Which of the films with (10-10) faces that contain aluminium has the wanted surface energy

There are 14 films with (10-10) faces that contain aluminium to choose from. We want one whose surface energy is 0.7 J/m², to within 0.1 J/m². The surface energy is calculated for each candidate in turn, with LAMMPS at the EAM level.

Earlier calculations cover the mean nearest-neighbour distance of each candidate. The values are collected in this table.

```
candidate	crystal structure	film	mean nearest-neighbour distance (Å)
TaAl(10-10)	R-3m	6.7 Å	2.776
Al3Cu(10-10)	P-3m1	7.2 Å	2.571
TiAl(10-10)	P-3m1	10.2 Å	2.786
Al3CoNi2(10-10)	P-3m1	10.5 Å	2.428
AlAg(10-10)	P-3m1	5.1 Å	2.796
Al(10-10)	hcp	12.4 Å	2.739
Al2Co(10-10)	P-3m1	4.8 Å	2.493
ZrAl2(10-10)	P6_3/mmc	4.6 Å	2.771
Al3Ni2(10-10)	P-3m1	10.5 Å	2.417
AlCu(10-10)	R-3m	7.1 Å	2.514
Al2Ni(10-10)	P-3m1	12.0 Å	2.431
MgAl(10-10)	R-3m	6.2 Å	2.889
AlNi(10-10)	R-3m	6.3 Å	2.435
Al2Cu(10-10)	CdI2 type	12.3 Å	2.539
```

Among films with (10-10) faces that contain aluminium, a larger mean nearest-neighbour distance mostly goes with a lower surface energy. This comes from earlier results. It helps us pick the next candidate. The search begins with TaAl(10-10), which gives 1.4 J/m². Since the value is too high, we look for a larger mean nearest-neighbour distance. MgAl(10-10) has 2.889 Å. It gives 0.7 J/m². This crystal meets the target of 0.7 J/m² within the tolerance. We stop here, after two runs.